Here we search for a band gap of 7.61 eV, within 0.20 eV, among 16 crystals of three elements. Candidates are calculated one at a time with PBE0 in the unnamed plane-wave code. The atomic positions and cell shapes were relaxed with r2SCAN first.

For every candidate, the mean atomic mass is known in advance. Here are the values:

```
candidate,mean atomic mass (u)
NbAlO4 (Pbcn),30.65
Sn9Pb3O16 (C222),69.50
Al2AsN (Cm),35.72
ZrHf3O8 (P-42m),62.89
Sr3Hf2O7 (I4/mmm),60.99
CsFeS2 (Immm),63.22
Si3GeO8 (P321),23.74
Cs2MnS2 (Ibam),76.98
CdPbS2 (I4/mcm),95.93
ZrSO (P4/nmm),46.43
Si3GeO8 (P3),23.74
In3AsP2 (Imm2),80.22
YPO4 (I4_1/amd),30.65
Al6GaP7 (Cm),32.03
LaAlO3 (R-3c),42.78
ZnGeO2 (R-3m),42.50
```

Earlier results for crystals of three elements show that those with a higher mean atomic mass mostly have a smaller band gap. We use this to guide the choice.

First we calculate CsFeS2 and obtain 3.38 eV. We need a higher result, which points to a lower mean atomic mass. Si3GeO8 (P321), with 23.74 u, gives 7.47 eV. This is within the tolerance, so this crystal is the one we were looking for.